Finding the pressure at which FeNi (P4/mmm) reaches a target minimum optical phonon frequency

At what pressure does FeNi (P4/mmm) reach a minimum optical phonon frequency of 388.4 cm⁻¹, within 1.0 cm⁻¹? Calculations with EAM in LAMMPS can answer that, as follows. Runs can be set up at 0, 1.5, 3 and 6 GPa, but not at any setting other than these.

Starting at 0 GPa, the calculation gives 376.2 cm⁻¹. The first run used a setting at one end of the range, and its value came out too low. That leaves only the settings on one side, so the next run uses 1.5 GPa. It gives 382.3 cm⁻¹. A straight line through the last two runs reaches the target at about 3.0 GPa. The nearest available setting is 3 GPa, which gives 387.8 cm⁻¹. That counts as a match for the target, and the search is finished after three runs.